Using MACE-MPA-0 in MACE, we search for the share of Al replaced by Ga that gives Al4CO4 (Cmc2_1) a maximum zone-centre vibration frequency of 761 cm⁻¹, within 8 cm⁻¹. Calculations were possible only at 37.5, 50, 87.5 and 100 %.

Our first run is at 37.5 %, and it comes out at 786 cm⁻¹. Because the starting setting was already at the edge of the range, a result that is too high leaves the search with only one direction to move in. Trying 50 % next gives 763 cm⁻¹. The result is within the tolerance, so the search is complete after two runs in total.